Target for this search: a formation energy of −2.953 eV/atom, within 0.100 eV/atom, among 14 crystals of space group R32. Candidates are calculated in turn with PBEsol in VASP 6.6.1.

Each candidate's mean nearest-neighbour distance, taken from earlier calculations, appears in the following table.

| candidate | mean nearest-neighbour distance (Å) |
|---|---|
| BaY2HfO6 | 2.111 |
| BaHfBi2O6 | 2.145 |
| LaAl2SbO6 | 1.994 |
| NaLi3Ta4O12 | 2.000 |
| Nb3V3Si2 | 2.500 |
| V2Al3As3 | 2.543 |
| PrSc3B4O12 | 1.535 |
| BaZrAl2O6 | 1.996 |
| Sc2SnPbO6 | 2.040 |
| Ru5Mo3 | 2.490 |
| Ta2MoN3 | 2.194 |
| Nb3W5 | 2.621 |
| Ge5Sn | 2.927 |
| HfZnO3 | 2.017 |

Guiding the choice is a rule from earlier results for crystals of space group R32: a larger mean nearest-neighbour distance mostly comes with a higher formation energy.

1. A first calculation on BaHfBi2O6 yields −2.021 eV/atom.
2. Too high. Next is BaZrAl2O6, whose mean nearest-neighbour distance of 1.996 Å is smaller, with a result of −2.993 eV/atom.

That matches −2.953 eV/atom closely enough, so the search stops after two runs.